The search concerns 11 point defects in crystals that contain selenium, of which one with a change in volume per atom of −1.3 % (within 0.1 %) is wanted. Each change in volume per atom is calculated separately with PBE+D3(BJ) in VASP. For each candidate, the distance to the site's neighbours from earlier calculations is shown in the table.

\begin{tabular}{lrrr}
\hline
candidate & crystal structure & defect & mean distance to neighbours (Å) \\
\hline
WSnSeS3 & P3m1 & P-doped, cell of 24 atoms & 2.45 \\
InSe & P-6m2 & P-doped, cell of 32 atoms & 2.52 \\
ZrSeS & P-6m2 & Cl-doped, cell of 24 atoms & 2.68 \\
MoTeSe & P6\_3mc & As-doped, cell of 24 atoms & 2.53 \\
ZrTeSe & P-3m1 & N-doped, cell of 24 atoms & 2.07 \\
NbMoSe2S2 & P3m1 & I-doped, −0.8\% biaxial strain in the (0001) plane, cell of 24 atoms & 2.73 \\
TiSn2Se6 & P-3m1 & P-doped, cell of 36 atoms & 2.58 \\
Zr2SeS3 & P3m1 & 8.33\% As & 2.66 \\
Hf3Se2S4 & P-3m1 & As-doped, cell of 36 atoms & 2.71 \\
HfPt2Te3Se3 & P3m1 & La-doped, cell of 36 atoms & 3.05 \\
ZrHfSe2S2 & P3m1 & As-doped, cell of 24 atoms & 2.67 \\
\hline
\end{tabular}

Earlier results for point defects in crystals that contain selenium indicate that a larger distance to the site's neighbours mostly comes with a larger change in volume per atom, and the candidates are chosen with this in mind.

Cl-doped ZrSeS is calculated first and yields −0.6 %.

Since the target has been exceeded, P-doped InSe is chosen for its smaller distance to the site's neighbours of 2.52 Å, and it gives −1.2 %.

This crystal matches the target of −1.3 %, and the search is stopped.